# Finding the share of Zr replaced by Y at which ZrTeSe (sheet) reaches a set work function

This search looks for the share of Zr replaced by Y at which the work function of ZrTeSe (sheet) equals 5.124 eV within 0.030 eV. Each run is a PBEsol calculation in GPAW 26.7.0. Only the following settings can be used for a run: 0, 8.33, 14.29 and 25 %.

My first run is at 25 % and gives 5.471 eV.

Because the first run, at the end of the range, gave a value that was too high, I could only move in one direction. I chose 8.33 % and obtained 5.128 eV. With that, the target is met and no further runs are needed.